# Locating a wanted linear thermal expansion coefficient at 300 K among crystals with the rock-salt structure

Among 9 crystals with the rock-salt structure, which one has a linear thermal expansion coefficient at 300 K of 39.35 ×10⁻⁶/K to within 0.80 ×10⁻⁶/K? I find out by calculating candidates one by one with PET-OMAD-S, in UPET.

For each candidate, the table gives its Debye temperature from earlier calculations.

\begin{tabular}{lr}
\hline
candidate & elastic Debye temperature (K) \\
\hline
CsBr & 111 \\
HfB & 423 \\
KBr & 169 \\
RbBr & 136 \\
RbCl & 174 \\
LiF & 754 \\
PbSe & 175 \\
AgBr & 139 \\
RbF & 230 \\
\hline
\end{tabular}

Earlier results for crystals with the rock-salt structure show that those with a higher Debye temperature mostly have a smaller linear thermal expansion coefficient at 300 K, and I use this to guide the choice.

I start with RbF and obtain 37.05 ×10⁻⁶/K. Too low. I therefore pick PbSe, whose Debye temperature is lower at 175 K, and obtain 21.84 ×10⁻⁶/K. Contrary to the rule of thumb, PbSe lands further from the target. The Debye temperature evidently does not decide everything, and the search goes on. To bring the value up I take CsBr, whose Debye temperature of 111 K is lower. It yields 39.59 ×10⁻⁶/K. So this is the crystal the search was meant to find.